For KLiTa2O6 (R32), we search for the pressure that brings the band gap to 2.663 eV within 0.007 eV. Each run is a PBEsol calculation in VASP. For this question the available settings are 0, 2, 4 and 8 GPa. Intermediate values cannot be run.

The search begins at 2 GPa, with a result of 2.558 eV. Since the result is too low and the direction is not yet known, a second run follows at 8 GPa, giving 2.659 eV. With this result inside the tolerance, the search is complete. It took two runs in total.